# A crystal with a target shear modulus among crystals of space group P2/m

The question is which of 13 crystals of space group P2/m has a shear modulus within 3 GPa of 92 GPa. Calculations with PBE in the unnamed code are made for one candidate after another. The candidates are listed below together with their volume per atom. Each value is taken from earlier calculations.

| candidate | volume per atom (Å³) |
|---|---|
| Ge4Te2SeS | 24.196 |
| SiGe3O8 | 9.307 |
| Ti3GeO8 | 10.441 |
| Sr3Mg3N4 | 18.655 |
| Y4P3F3 | 22.192 |
| Ca4SnPbO8 | 13.843 |
| Pb4Te2SeS | 31.830 |
| GeSn3O8 | 11.852 |
| Sn4Te2SeS | 29.492 |
| Cu3PtSn4 | 19.792 |
| HfW3O8 | 11.753 |
| Al2CuAg | 15.395 |
| Mg3HgO4 | 11.153 |

The choice of candidates rests on earlier results for crystals of space group P2/m. In these, the shear modulus is mostly lower where the volume per atom is larger.

The first candidate is HfW3O8. Its shear modulus comes out as 111 GPa. Since the result is too high, Al2CuAg is chosen next for its larger volume per atom of 15.395 Å³. It yields 29 GPa. Line through the last two results: volume per atom ≈ 12.597 Å³. Nearest candidate left is GeSn3O8 at 11.852 Å³. It gives 90 GPa. This crystal is therefore the one that was sought.